**Which biaxial strain in the (010) plane gives Ga4As3P (Pc) the required density**

We search for the biaxial strain in the (010) plane that brings the density of Ga4As3P (Pc) to 4.57 g/cm³ within 0.01 g/cm³, using PW91 in GPAW. We can run calculations only at 0, +1, +2 and +3 %.

The search begins at 0 %, which gives 4.79 g/cm³. The current result is too high, and stretching a crystal usually lowers its density. The search therefore tries +1 % next and obtains 4.72 g/cm³. From the last two runs, a linear estimate gives about +3.1 %. The closest setting is +3 %, and it gives 4.57 g/cm³. That result meets the tolerance, and the search ends after three runs.